The task: find the biaxial strain in the (001) plane at which PdPt3SiGe3 (Pm) has a volume per atom of 15.726 Å³, within 0.010 Å³. We use PET-OMAD-S in UPET for each run. Keep the available settings in mind. They are -1.5, -1, -0.5 and 0 %, and nothing in between.

First run: at 0 %, we get 15.756 Å³. With the value too high, we look to what we know: stretching a crystal usually gives it more volume. This points to -0.5 %, which gives 15.685 Å³. The target of 15.726 Å³ is bracketed by -0.5 % and 0 %, which are neighbouring settings. Both results still fall outside the tolerance. We report 0 % as the closest, with 15.756 Å³. If we draw a straight line between the two results, the target sits at about -0.21 %.